I used rVV10 in Quantum ESPRESSO to find which of 13 crystals of two elements reaches a minimum direct gap of 2.6 eV. The tolerance was 0.1 eV, and each run covered one candidate. I took structures that had already been relaxed with PBEsol. For all candidates, the mean atomic mass is known beforehand:

| candidate | structure | mean atomic mass (u) |
|---|---|---|
| Al2O3 | R-3c | 20.4 |
| ZrO2 | Pca2_1 | 41.1 |
| SiC | zinc blende | 20.0 |
| BaC2 | C2/m | 53.8 |
| MgC2 | I4/mmm | 16.1 |
| MgS | rock salt | 28.2 |
| SrC2 | P-1 | 37.2 |
| HfO2 | P2_1/c | 70.2 |
| GaAs | zinc blende | 72.3 |
| MgS | zinc blende | 28.2 |
| ZrO2 | P2_1/c | 41.1 |
| Si3N4 | P6_3/m | 20.0 |
| SiO2 | Cc | 20.0 |

For crystals of two elements, earlier results link the two properties in opposite directions. Those with a higher mean atomic mass mostly have a smaller minimum direct gap. I picked candidates on that basis.

The first candidate is ZrO2 (Pca2_1). Its minimum direct gap comes out as 4.0 eV. Too high, so I picked BaC2, whose mean atomic mass is higher at 53.8 u. Its result is 2.6 eV. That matches the target of 2.6 eV. The search ends with this crystal, after two runs.